# Search for a surface energy target among films with (111) faces

The task is to find, among 12 films with (111) faces, one with a surface energy within 0.05 J/m² of 0.75 J/m². Each candidate requires a separate PET-MAD-S 1.6 calculation in UPET.

The mean nearest-neighbour distance of each candidate is known from earlier calculations and is listed below.

```
candidate      crystal structure    film  mean nearest-neighbour distance (Å)
Pd3Sn(111)            Cu3Au type   4.7 Å                                2.768
Au3Pd(111)            Cu3Au type   4.7 Å                                2.833
Au(111)                      fcc  11.8 Å                                2.926
ZnAl3(111)            Cu3Au type  13.9 Å                                2.803
InAg3(111)            Cu3Au type   7.2 Å                                2.948
Nb(111)                      bcc   3.8 Å                                2.574
Rb2SbBr6(111)              Fm-3m  12.3 Å                                2.899
HgPt3(111)            Cu3Au type  11.6 Å                                2.803
Cs2TeCl6(111)              Fm-3m  18.7 Å                                2.808
LiAl3(111)            Cu3Au type  16.3 Å                                2.807
Al3Ag(111)            Cu3Au type   4.7 Å                                2.820
CuAu3(111)            Cu3Au type  11.5 Å                                2.795
```

Earlier results for films with (111) faces show that those with a larger mean nearest-neighbour distance mostly have a lower surface energy. This guides the choice of the next candidate.

The first candidate is Pd3Sn(111), with a surface energy of 1.26 J/m². The result exceeds the target. The next candidate has a larger mean nearest-neighbour distance: Au3Pd(111) (2.833 Å), giving 1.06 J/m². A linear estimate gives about 2.934 Å for the mean nearest-neighbour distance required. Among the candidates not yet calculated, Au(111) is closest at 2.926 Å. Its result is 0.83 J/m². Since the value lies above the target, InAg3(111) is chosen for its larger mean nearest-neighbour distance of 2.948 Å. It yields 0.73 J/m². The target of 0.75 J/m² is met by InAg3(111), at 0.73 J/m², after four runs.